Using AM05 in SIESTA, we calculate the band gap of 11 crystals of space group P3m1, one at a time, until we find one at 1.2 eV within 0.1 eV. The atomic positions and cell shapes were relaxed in advance, using PBE. We already know the mean atomic mass of all candidates, as the following table shows.

| candidate | mean atomic mass (u) |
|---|---|
| RuMoN2 | 56 |
| AlGaBN3 | 25 |
| Y3Al2BN6 | 35 |
| Ga3SbAsP | 73 |
| HfW2MoN4 | 87 |
| Zn3GeO4 | 42 |
| La2LuYO6 | 64 |
| MgZn3O4 | 36 |
| Cd4SeS3 | 78 |
| AlGaBSb3 | 79 |
| Ga3SbAs2 | 80 |

Among crystals of space group P3m1, a higher mean atomic mass usually goes with a smaller band gap, according to earlier results. This helps us decide which candidate to try next. Our first calculation is for AlGaBN3, with a result of 3.1 eV. Too high. The next candidate should have a higher mean atomic mass, so we pick RuMoN2, with 56 u, and get 0.0 eV. A linear estimate from the last two results suggests a mean atomic mass of roughly 44 u. Zn3GeO4, with 42 u, is the nearest candidate left, and its result is 0.6 eV. From a straight line through the previous two results, the target should sit at a mean atomic mass near 28 u. The best match left is Y3Al2BN6, whose mean atomic mass is 35 u, and it gives 1.7 eV. Joining the last two results with a straight line points to a mean atomic mass of about 38 u. Among the remaining crystals, MgZn3O4 is closest with 36 u. It yields 1.3 eV. This crystal matches the target of 1.2 eV, so the search ends after five runs.